## Share of Sn replaced by Ge as a route to a target lattice parameter c in VSnH (P-6m2)

Calculations with PBEsol in VASP serve to find the share of Sn replaced by Ge that brings the lattice parameter c of VSnH (P-6m2) to 3.8434 Å, to within 0.0400 Å. Calculations are available only at 0, 25, 50, 75 and 100 %, so the answer must be chosen from these settings.

At 100 %, the starting point, the result is 3.4817 Å.
A value below the target at the extreme first setting leaves only the settings on one side. Of these, 50 % comes next and yields 3.7379 Å.
A straight line through the two latest results gives about 29 % for the target. The nearest available setting, 25 %, yields 3.9153 Å.
Between the neighbouring settings 25 % and 50 % the result crosses 3.8434 Å, but no available setting lands within the tolerance. The closest is 25 %, at 3.9153 Å. A linear estimate puts the crossing at about 35 %.

The table below lists all runs described above, in the order in which they were performed.

```
share replaced (%)   c (Å)
100                 3.4817
50                  3.7379
25                  3.9153
```